At which biaxial strain in the (001) plane does the density of ZnSnAsP (I2_12_12_1) reach 5.04 g/cm³, within 0.01 g/cm³? Calculations with PBE in VASP answer this. Calculations are available only at -3, -2, -1 and 0 %.

The search starts at 0 %, which gives 4.87 g/cm³.

The value so far is too low. Since stretching a crystal usually lowers its density, the next setting is -1 %, which gives 4.92 g/cm³.

A straight line through the last two runs reaches the target at about -3.4 %. The nearest available setting, -3 %, gives 5.04 g/cm³.

This is within the tolerance, so the search ends after three runs.